Screening crystals that contain fluorine for a target band gap

For 16 crystals that contain fluorine, the aim is to find one with a band gap of 9.31 eV (tolerance 0.30 eV). The band gap was obtained one candidate at a time, using HSE06@PBE in GPAW 26.7.0. The crystal structures had been relaxed beforehand with PBEsol, a different method from the one used here. The following table lists the mean atomic mass of the candidates, which is known beforehand.

| candidate | mean atomic mass (u) |
|---|---|
| LiMgF3 (Cmcm) | 17.65 |
| LiYF4 (I4_1/a) | 28.64 |
| CsMgF3 (cubic perovskite) | 42.84 |
| MgPbF4 (P4/mmm) | 51.25 |
| Rb4Cl3F (Pm-3m) | 58.40 |
| Cs2BrF (P4/mmm) | 91.18 |
| LiAgSb2F12 (R-3m) | 36.64 |
| Li6MgF8 (Fm-3m) | 14.53 |
| Rb2HgF4 (I4/mmm) | 63.93 |
| NaClF2 (R-3m) | 24.11 |
| SnF2 (rutile) | 52.24 |
| Na2IF (R-3m) | 47.97 |
| BaSrF4 (R-3m) | 50.16 |
| Mg3CdF8 (Cmmm) | 28.11 |
| SnPbF4 (R-3m) | 66.98 |
| KBe2BO3F2 (R32) | 17.10 |

Previous results on crystals that contain fluorine were used as a guide. For these, a higher mean atomic mass has mostly been accompanied by a smaller band gap.

Starting with Rb4Cl3F, a value of 6.47 eV is found. This is too low, so a crystal with a lower mean atomic mass is taken next: LiAgSb2F12, with a mean atomic mass of 36.64 u. It gives 3.83 eV. Contrary to the rule of thumb, LiAgSb2F12 moved the result away from the target. Mean atomic mass alone does not decide the outcome, and the search goes on. As the result is below the target, Li6MgF8 was chosen next for its lower mean atomic mass (14.53 u). This gives 10.73 eV. A straight line through the last two results puts the target at a mean atomic mass of about 19.08 u. Of the remaining candidates, LiMgF3 comes nearest (17.65 u), and it gives 9.58 eV. This is therefore the crystal that was being looked for, with the target of 9.31 eV met within tolerance.